This entry searches for the thickness of a film with (010) faces at which the density of states near the Fermi level of TaWMo (Fmm2) is 1.179 states/eV per atom, allowing 0.020 states/eV per atom. PBE calculations in VASP supply the values. For reference, the settings that can be run are 4.6, 6.9, 9.2 and 11.5 Å. Values in between cannot be computed directly.

I start at 11.5 Å, which gives 0.723 states/eV per atom.

The value from the first run, taken at an end of the range, was too low. The settings left to try all lie on the same side of it. Of these, 9.2 Å is next, with a result of 0.738 states/eV per atom.

Still short of the target in the same direction. The run at 4.6 Å gives 1.193 states/eV per atom.

This lies within the tolerance of the target, so the search ends here.